We search for the share of Ge replaced by Si that gives ZrGe3O8 (P2/m) a density of 5.50 g/cm³ within 0.06 g/cm³. The density is calculated with PBEsol in VASP. Only the settings 0, 33.3, 66.7 and 100 % are available for calculation.

Starting at 0 %, the result is 5.90 g/cm³.

At the starting setting, which lies at one end of the range, the value came out too high. All remaining candidates lie on one side of this setting. Of these, 33.3 % was run next. Its result is 5.52 g/cm³. The deviation from 5.50 g/cm³ is within the tolerance. In total, the search took two runs.